We look for the share of Se replaced by S at which Sn2Pb3Te3Se2 (Imm2) has a volume per atom of 29.187 Å³, within 0.050 Å³, and run LDA calculations in CP2K to find it. We can run the calculations only at 0, 25, 50, 75 and 100 %.

At 75 %, the first calculation yields 28.740 Å³.

Since the value is too low and one point gives no direction, we add a run at 25 %, which yields 29.193 Å³. The result falls within the tolerance, and we stop after two runs.